# Finding a crystal with a set band gap among crystals of space group P-1

The question for this entry: which of 11 crystals of space group P-1 has a band gap of 1.537 eV, within 0.100 eV? We calculate the band gap with r2SCAN in the unnamed code, one candidate at a time. For each candidate, the mean nearest-neighbour distance is known from earlier calculations and is given in the following table.

```json
[
  {"candidate": "MgSn3O4", "mean nearest-neighbour distance (Å)": 2.089},
  {"candidate": "Li4SeSO8", "mean nearest-neighbour distance (Å)": 1.663},
  {"candidate": "NaLi3PbO4", "mean nearest-neighbour distance (Å)": 1.987},
  {"candidate": "ZrTa8Nb", "mean nearest-neighbour distance (Å)": 2.846},
  {"candidate": "Si4GeC", "mean nearest-neighbour distance (Å)": 1.999},
  {"candidate": "KLi3PbO4", "mean nearest-neighbour distance (Å)": 2.043},
  {"candidate": "TaNb2WO8", "mean nearest-neighbour distance (Å)": 1.994},
  {"candidate": "PdPt3Si4", "mean nearest-neighbour distance (Å)": 2.421},
  {"candidate": "Zr2SiSnO8", "mean nearest-neighbour distance (Å)": 1.906},
  {"candidate": "ZnSn3O4", "mean nearest-neighbour distance (Å)": 2.090},
  {"candidate": "ZrSiGeSnO8", "mean nearest-neighbour distance (Å)": 1.855}
]
```

For crystals of space group P-1, earlier results show a band gap that is mostly smaller where the mean nearest-neighbour distance is larger. We let this guide which candidate to try. We begin with KLi3PbO4 and obtain 2.095 eV. That is too high, so next we take a crystal with a larger mean nearest-neighbour distance: ZnSn3O4, whose mean nearest-neighbour distance is 2.090 Å. It gives 1.339 eV. Since we fell short, we look for a smaller mean nearest-neighbour distance. MgSn3O4, at 2.089 Å, gives 1.516 eV. That meets the target of 1.537 eV within the tolerance, and the search stops here.